This section finds the biaxial strain in the (110) plane that gives Ir (fcc) a density of 23.4 g/cm³. The tolerance is 0.1 g/cm³. r2SCAN calculations in GPAW are used. The available settings are -3, -1.5, 0, +1.5 and +3 %. No other settings can be run.

The first run, at +1.5 %, gives 21.9 g/cm³. So far the value is too low. We know that stretching a crystal usually lowers its density. The search therefore moves to −1.5 % and obtains 22.9 g/cm³. A straight line through the last two runs reaches the target at about −3.0 %. The nearest available setting is −3 %. It gives 23.4 g/cm³. This lies within the tolerance. The search stops here, after three runs.